I want to find the pressure at which MgS (rock salt) has a volume per atom of 16.4 Å³, within 0.1 Å³. For this, I run PBE calculations in CP2K. I can run the calculations only at the following settings: 0, 5, 10 and 15 GPa.

I start at 0 GPa. The result is 18.3 Å³.

The result so far is too high. Since pressure lowers the volume per atom, I move to 10 GPa, which gives 16.4 Å³. That meets the target of 16.4 Å³ within the tolerance, and the search ends after two runs.